Screening crystals that contain lead for a target bulk modulus

The task is to pick out, among 10 crystals that contain lead, one with a bulk modulus of 102 GPa, within 5 GPa. Each candidate is calculated in turn with GFN1-xTB in tblite.

For every candidate, the volume per atom is known from previous calculations, as the following table shows.

<table>
<tr><th>candidate</th><th>structure</th><th>volume per atom (Å³)</th></tr>
<tr><td>Si8GeSn2Pb</td><td>Cm</td><td>25.1</td></tr>
<tr><td>Si5Sn2Pb</td><td>Cm</td><td>25.8</td></tr>
<tr><td>Si4Ge6SnPb</td><td>C222</td><td>25.1</td></tr>
<tr><td>Ru3PbO8</td><td>Cmmm</td><td>11.6</td></tr>
<tr><td>ZnPb3Te3Se</td><td>P4/mmm</td><td>27.9</td></tr>
<tr><td>Si5Ge5PbC</td><td>Cm</td><td>21.9</td></tr>
<tr><td>Si5Sn2Pb</td><td>Cmm2</td><td>25.6</td></tr>
<tr><td>Si4GePbN8</td><td>R3m</td><td>10.0</td></tr>
<tr><td>Si5PbN8</td><td>F-43m</td><td>9.9</td></tr>
<tr><td>CdPb4Se5</td><td>I4/mmm</td><td>25.9</td></tr>
</table>

Earlier results for crystals that contain lead offer a useful guide: among them, a larger volume per atom mostly goes with a lower bulk modulus. That pattern shapes the choice of which candidate to try.

1. First in line is Si5Sn2Pb (Cmm2), with a calculated bulk modulus of 69 GPa.
2. That is too low, so the next candidate should have a smaller volume per atom: Si5Ge5PbC, with 21.9 Å³. It gives 82 GPa.
3. Since the value is below the target, the search moves to a crystal with a smaller volume per atom, namely Ru3PbO8 (11.6 Å³), which gives 84 GPa.
4. Being too low, the result points towards a smaller volume per atom, so Si5PbN8 is tried next. Its volume per atom is 9.9 Å³, and it yields 201 GPa.
5. A straight line through the last two results puts the target at a volume per atom of about 11.3 Å³. Of the crystals left, Si4GePbN8 comes closest with 10.0 Å³, and it gives 192 GPa.

The search closes here with nothing found. The results so far, read together with the rule that guided each choice, place the wanted volume per atom between 10.0 Å³ and 11.6 Å³. No candidate left to try lies in that range, and the closest any result came was Ru3PbO8's 84 GPa.